**Which of the crystals that contain tungsten has the wanted formation energy**

We are looking for a formation energy of −0.4382 eV/atom, within 0.0700 eV/atom, among 12 crystals that contain tungsten. The formation energy is calculated for one crystal at a time, with rVV10 in the unnamed plane-wave code.

The table below lists the volume per atom of each candidate, known from earlier calculations.

\begin{tabular}{lrr}
\hline
candidate & structure & volume per atom (Å³) \\
\hline
TaWS4 & P-3m1 & 19.334 \\
WMo2Te2Se2S2 & P3m1 & 22.500 \\
ZrWSe3S & P3m1 & 22.855 \\
W4Te3S5 & Cm & 21.654 \\
W2Te3Se & Cm & 25.376 \\
W3MoS8 & P-6m2 & 18.588 \\
Re3WO12 & Pmm2 & 12.596 \\
WMoSn2S8 & Pmm2 & 21.697 \\
Cr3WO12 & Pm & 12.184 \\
NbW2MoSe8 & Pmm2 & 21.667 \\
WMo3S8 & Imm2 & 18.556 \\
Re2W2Te7Se & P3m1 & 26.192 \\
\hline
\end{tabular}

This trend holds for crystals that contain tungsten in earlier results: a larger volume per atom mostly comes with a higher formation energy. It helps us decide which candidate to try.

Starting with Re3WO12, we get −1.8046 eV/atom. Since the result is too low, WMo2Te2Se2S2 comes next. Its volume per atom of 22.500 Å³ is larger. The calculation gives −0.4922 eV/atom. This crystal fits the target, and the search is done.